The aim is to find the share of Pt replaced by Sn at which the volume per atom of PtTe2 (CdI2 type) reaches 26.538 Å³, within 0.300 Å³. Calculations with SG4 in VASP are used to answer this. Calculations are available only at the settings 0, 25, 50, 75 and 100 %.

The first run, at 25 %, gives 25.088 Å³.

Since the result is too low and its dependence on the setting is not yet known, a second calculation is made at 0 %, giving 23.824 Å³.

A straight line through the last two runs reaches the target at about 54 %. The nearest available setting is 50 %, which gives 26.485 Å³.

The result falls within the tolerance, which ends the search after three runs.